The task is to find the biaxial strain in the (0001) plane at which the maximum zone-centre phonon frequency without LO shift of GaInSe2 (R3m) reaches 263 cm⁻¹, within 1 cm⁻¹. We answer this with PBE+D3(BJ) calculations in GPAW 26.7.0. The workflow can run calculations only at -1, 0, +1 and +2 %.

A first run at 0 % yields 268 cm⁻¹. The value is too high. With only one run we cannot tell the direction, so we try +1 % next and get 263 cm⁻¹. That is close enough to 263 cm⁻¹ to fall within the tolerance, and the search stops after two runs.